The question here is at which strain along [11-20] under uniaxial stress the minimum direct gap of CaMg2Sb2 (P-3m1) reaches 2.02 eV, within 0.01 eV. We'll answer it with HSE06@PBE calculations in GPAW 26.7.0. The atomic positions and cells were relaxed with PBE first. Keep in mind that the choices are -1, -0.5, 0, +0.5 and +1 %. We can't do a run at any other setting.

Starting at 0 %, we get 1.98 eV. The value is below the target, but one run doesn't tell us which way to move. At −0.5 % we get 2.02 eV. This is close enough to 2.02 eV, within the tolerance, so the search is done after two runs.